Searching crystals of space group I-42d for a given lattice thermal conductivity at 300 K

Which of these 10 crystals of space group I-42d has a lattice thermal conductivity at 300 K of 4.36 W/(m K), within 1.00 W/(m K)? Each candidate is calculated in turn, with PBEsol in VASP 6.6.1. The table lists the Debye temperature of each candidate. The values come from earlier calculations.

| candidate | elastic Debye temperature (K) |
|---|---|
| GaAlN2 | 726 |
| GaAlAs2 | 353 |
| GaAlP2 | 472 |
| ZnGeAs2 | 321 |
| CuPN2 | 693 |
| InBN2 | 671 |
| GaAgTe2 | 187 |
| In2AsP | 263 |
| SnS2 | 153 |
| SiSe2 | 218 |

The choice rests on earlier results for crystals of space group I-42d. In these, the Debye temperature and the lattice thermal conductivity at 300 K mostly rise together.

Start with GaAgTe2. Result: 2.76 W/(m K). The result is below the target. So the next pick is SiSe2, with a higher Debye temperature of 218 K. It gives 4.79 W/(m K). The tolerance is met, so this is the crystal we wanted.